This search varies the strain along [110] under uniaxial stress for Cd3SnTe2Se2 (P4mm) until its density comes within 0.006 g/cm³ of 6.760 g/cm³. Each run uses rev-vdW-DF2 in VASP 6.6.1. Runs are possible only at -1.6, -0.8, 0, +0.8 and +1.6 %.

A run at +1.6 % opens the search with 6.720 g/cm³. Because stretching a crystal usually lowers its density, a value that is too low calls for a step toward +0.8 %. That run yields 6.749 g/cm³. The change points the right way but falls short. We continue to 0 % and get 6.778 g/cm³. The search ends without a match. The target of 6.760 g/cm³ lies between the results for 0 % and +0.8 %, two neighbouring settings, yet both miss by more than the tolerance. +0.8 % comes closest and gives 6.749 g/cm³. Linear interpolation puts the target at about +0.50 %.

The table below lists all runs in the order in which they were made.

<table>
<tr><th>strain (%)</th><th>density (g/cm³)</th></tr>
<tr><td>1.6</td><td>6.720</td></tr>
<tr><td>0.8</td><td>6.749</td></tr>
<tr><td>0</td><td>6.778</td></tr>
</table>